**Pressure needed for the target volume per atom of H5C9SClO (P-1)**

At which pressure does the volume per atom of H5C9SClO (P-1) come to 9.31 Å³, within 0.08 Å³? We answer this with r2SCAN+D3(BJ) calculations in the unnamed code. Calculations can be run at 0, 1, 2, 3 and 4 GPa and at no other settings.

The first run, at 3 GPa, gives 9.58 Å³.

The value so far is too high. Since pressure lowers the volume per atom, the next run used 4 GPa, which gave 9.34 Å³.

The result meets the target of 9.31 Å³ within tolerance, and the search is complete.